Here the target is a density of states near the Fermi level of 1.012 states/eV per atom for CaRh2 (cubic Laves), within 0.004 states/eV per atom, and the quantity we vary is the pressure. Calculations are done with PBE in FLEUR MaX-R8.1. Keep in mind that calculations are available only at 0, 2.5, 5, 7.5 and 10 GPa, so the answer has to be one of these settings.

The calculation at 0 GPa comes out at 1.090 states/eV per atom.

Result of the first run, at an extreme setting: too high. Settings on one side are therefore excluded, and 2.5 GPa is run next. It gives 1.066 states/eV per atom.

A linear estimate from the last two points puts the target near 8.1 GPa. We take the closest setting, 7.5 GPa, and obtain 1.027 states/eV per atom.

Fitting a straight line to the last two results suggests 9.4 GPa. Rounding to the nearest available setting, we run 10 GPa and get 1.010 states/eV per atom.

The target is met within the tolerance, and the search is complete.